The band gap of SnSe2 (CdI2 type) depends on the shear strain between [1-100] and [11-20]. We look for the shear strain between [1-100] and [11-20] at which it equals 0.208 eV, within 0.009 eV. All runs use PBE+D3 in CP2K. Only the settings 0, +1.5, +3 and +4.5 % are available for the calculations.

The first run is at +3 %. It gives 0.264 eV. The result is above the target. To learn which way the value moves, we run at +1.5 %. This gives 0.326 eV. The linear estimate is +4.4 %. Of the available settings, +4.5 % is nearest. It yields 0.203 eV. The value matches the target within the tolerance. The search is complete after three runs.